Searching among crystals that contain aluminium for a chosen formation energy

Which of 9 crystals that contain aluminium has a formation energy of -0.711 eV/atom, to within 0.080 eV/atom? To find out, the formation energy is calculated for one candidate at a time with r2SCAN in VASP.

The mean nearest-neighbour distance of every candidate is known from earlier calculations and is listed here.

| candidate | mean nearest-neighbour distance (Å) |
|---|---|
| MgZrAlIr (F-43m) | 2.780 |
| Al5BN6 (R3) | 1.761 |
| AlIn5SbAs3P2 (P1) | 2.536 |
| AlIn3SbAsP2 (Pm) | 2.539 |
| Al2In4AsPN4 (Cm) | 2.089 |
| AlGa3Sb3P (R3m) | 2.512 |
| Al2Sn2O7 (C2/m) | 1.809 |
| CaAl2SnO6 (R32) | 1.936 |
| ZnAl2GeO6 (P4/mmm) | 1.954 |

Looking at earlier results for crystals that contain aluminium, a larger mean nearest-neighbour distance generally comes with a higher formation energy. This trend, limited to crystals that contain aluminium, shapes the search.

For CaAl2SnO6, the first crystal calculated, the formation energy is -2.785 eV/atom. The last result is too low. Going to a larger mean nearest-neighbour distance means MgZrAlIr, with 2.780 Å, and its result is -0.752 eV/atom. This is the crystal being sought, so the search ends here.